From a set of 12 crystals that contain tantalum, a crystal with a band gap of 1.24 eV is sought, with a tolerance of 0.10 eV. The band gap is computed for one candidate at a time using BLYP in Quantum ESPRESSO. The geometries were taken from an earlier relaxation carried out with PBEsol.

The known values of mean atomic mass for the candidates are given below.

```
candidate   structure  mean atomic mass (u)
TaVSe2O2         Cmmm                  70.3
Li2TaCo3O8       R-3m                  35.7
Li2TaNbO6          R3                  38.4
NaTaO3            R3c                  50.4
TaAgO3           R-3c                  67.4
Ta2Pb3O8           C2                  85.5
TiTa3Al2C2       P3m1                  83.6
Ta3N5            Cmcm                  76.6
TaWAs2           Pmm2                 128.7
TaNbSb2          Imm2                 129.3
NaTaSe3           R3c                  88.2
HfTa2WSi4          Pm                 104.6
```

In earlier results for crystals that contain tantalum, those with a higher mean atomic mass have mostly shown a smaller band gap. The search makes use of this relation when selecting candidates. The first calculation is carried out for TaWAs2 and yields a band gap of 0.00 eV. As the result is too low, a candidate with a lower mean atomic mass is taken next. For HfTa2WSi4 (104.6 u), the calculation gives 0.00 eV. The value lies below the target. The search therefore moves to Ta3N5, whose mean atomic mass of 76.6 u is lower, and obtains 1.26 eV. This crystal is therefore the one sought, and the search ends after three runs.